Locating the strain along [100] under uniaxial stress that gives BaZr2PbO6 (Pmm2) a chosen mean nearest-neighbour distance

The aim is to find the strain along [100] under uniaxial stress at which the mean nearest-neighbour distance of BaZr2PbO6 (Pmm2) reaches 2.174 Å, to within 0.001 Å. Calculations with PET-OMat-S in UPET 0.3.1 are used for this. Calculations are restricted to -3.6, -2.4, -1.2 and 0 %, with no values in between.

The search starts at 0 %, which gives 2.199 Å.

Current value: too high. As stretching a crystal usually moves its atoms apart, the search turns to -1.2 %, which returns 2.191 Å.

A linear estimate from the last two runs puts the target near -3.7 %. The closest setting available, -3.6 %, gives 2.173 Å.

That meets the target of 2.174 Å within the tolerance, and the search stops after three runs.

For reference, the runs are tabulated here in the sequence in which they were made.

```
strain (%)  mean nearest-neighbour distance (Å)
0                                         2.199
-1.2                                      2.191
-3.6                                      2.173
```